Tuning the lattice parameter c of Al2PN (R3m) by share of N replaced by O

Objective: find the share of N replaced by O at which the lattice parameter c of Al2PN (R3m) reaches 17.377 Å within 0.010 Å. Each run is a MACE-MPA-0+D3(BJ) calculation in MACE. Runs are available only at the following settings: 0, 6.25, 12.5 and 25 %.

At 25 %, the calculated value is 17.150 Å.
The first run used a setting at one end of the available range and gave a value below the target. Only settings on one side remain. The next run uses 6.25 % and gives 17.378 Å.
This value lies within the tolerance around the target of 17.377 Å, so the search stops here.
Between the calculated points, 17.377 Å would be reached near 6.33 %, as obtained by interpolation.